**A search among crystals of two elements for a given band gap**

We look for a crystal among 12 crystals of two elements whose band gap is 5.0 eV, to within 0.2 eV. Each candidate is calculated in turn with WC, using Elk. Before these calculations, all structures were relaxed with PBEsol. Each candidate's mean atomic mass, which is known beforehand, is given below.

```
candidate     structure  mean atomic mass (u)
PtSi              P2_13                111.58
Li2O       antifluorite                  9.96
LaSb          rock salt                130.34
ZnS         zinc blende                 48.72
ScRu          CsCl type                 73.01
LiBr          rock salt                 43.42
Ti2Pt      antifluorite                 96.94
Ta4N              Pm-3m                147.56
ScF3          ReO3 type                 25.49
CdS            wurtzite                 72.23
Y2O3              P-3m1                 45.16
Rb2S       antifluorite                 67.67
```

Earlier results for crystals of two elements show that those with a higher mean atomic mass mostly have a smaller band gap. This guides the choice of the next candidate. The search begins with PtSi. Its calculated band gap is 0.0 eV. Since the value is too low, the next candidate is ScF3, with a lower mean atomic mass of 25.49 u. Its result is 6.2 eV. From a linear estimate through the last two results, the target lies near a mean atomic mass of 42.15 u. The closest remaining candidate is LiBr, at 43.42 u, which gives 5.0 eV. It matches the target of 5.0 eV within the tolerance, and the search stops after three runs.